The goal is to find, among 9 crystals of space group Pca2_1, one with a band gap of 1.162 eV to within 0.200 eV. We compute the band gap candidate by candidate, using r2SCAN in the unnamed plane-wave code.

Earlier calculations have the mean nearest-neighbour distance for all the candidates, listed below.

| candidate | mean nearest-neighbour distance (Å) |
|---|---|
| TiS2 | 2.369 |
| ZrO2 | 2.068 |
| HfSe2 | 2.644 |
| HfO2 | 2.060 |
| LiSiNO | 1.712 |
| ZnAlNO | 1.868 |
| ZrS2 | 2.540 |
| HfS2 | 2.526 |
| NiAsP | 2.282 |

Here is what guides the choice: among crystals of space group Pca2_1, a larger mean nearest-neighbour distance mostly goes with a smaller band gap, going by earlier results. Our first calculation is for HfO2, which comes to 4.945 eV. The result exceeds the target, and the search turns to a larger mean nearest-neighbour distance. The choice is HfSe2, at 2.644 Å, which yields 1.144 eV. Here we have it: this crystal is the one we wanted.